We ask which of 11 crystals of space group Fddd has a density of 6.3 g/cm³, within 0.3 g/cm³, and calculate the density one candidate at a time with PBEsol in the unnamed code.

For every candidate, we know the mean atomic mass in advance, as the table shows.

| candidate | mean atomic mass (u) |
|---|---|
| LiH2N | 5.7 |
| In2Co | 96.2 |
| NbSi2 | 49.7 |
| In2Ru | 110.2 |
| V | 50.9 |
| Ti | 47.9 |
| NbSn2 | 110.1 |
| SrN6 | 24.5 |
| Li2SO4 | 15.7 |
| HfSi2 | 78.2 |
| Nb | 92.9 |

The choice follows a trend in earlier results for crystals of space group Fddd: a higher mean atomic mass usually comes with a higher density.

The search starts with HfSi2 and yields 8.3 g/cm³.

Too high. The next candidate, V, has a lower mean atomic mass (50.9 u) and yields 6.5 g/cm³.

That matches the target of 6.3 g/cm³, and the search stops after two runs.